Among 11 crystals of space group Cm, one with a volume per atom of 13.5 Å³ (tolerance 0.8 Å³) is sought. Candidates are calculated one by one using PET-OMat-S in UPET. The known mean atomic mass of each candidate is listed below.

\begin{tabular}{lr}
\hline
candidate & mean atomic mass (u) \\
\hline
AlGa4InN6 & 42 \\
Pb7Te3Se3S & 150 \\
Al3InBi3As & 112 \\
ZnGaCuS3 & 49 \\
Ni7PtSi8 & 52 \\
TaCu5RhMo & 87 \\
YInN2 & 58 \\
GeSn6C5 & 70 \\
YSc2Al3N6 & 29 \\
ZnCd2Hg3Te3S3 & 114 \\
TaAl6Cu2Mo2 & 60 \\
\hline
\end{tabular}

Guiding rule, from earlier results for crystals of space group Cm: the mean atomic mass and the volume per atom mostly rise together, so a higher mean atomic mass points to a larger volume per atom.

Run 1: YSc2Al3N6, 10.7 Å³. Since the result is below target, AlGa4InN6 is chosen for its higher mean atomic mass of 42 u. It gives 12.2 Å³. Fitting a straight line to the last two results gives a mean atomic mass near 53 u. Ni7PtSi8, with 52 u, is closest among those left and returns 12.6 Å³. The last two results, joined by a straight line, point to a mean atomic mass of roughly 74 u. Next: GeSn6C5 (70 u), result 18.3 Å³. A straight line through the last two results puts the target at a mean atomic mass of about 55 u. Of the remaining candidates, YInN2 (58 u) is nearest. It gives 13.9 Å³. The search ends here with this crystal. Total: five runs.